## Density of ScAlN2 (R-3m) as a function of biaxial strain in the (10-10) plane

The biaxial strain in the (10-10) plane at which the density of ScAlN2 (R-3m) reaches 4.26 g/cm³, within 0.01 g/cm³, is sought by calculations with rev-vdW-DF2 in CP2K. No settings other than -1, -0.5, 0, +0.5 and +1 % can be used for runs.

A value of 4.19 g/cm³ results from the initial run at 0 %. Because stretching a crystal usually lowers its density, and the value so far is too low, the search was moved to -0.5 %. A value of 4.22 g/cm³ was found. A linear estimate from the last two runs places the target at about -1.17 %. The run is made at -1 %, the nearest available setting, and gives 4.26 g/cm³. The target of 4.26 g/cm³ is thereby met within the tolerance. No further runs are needed.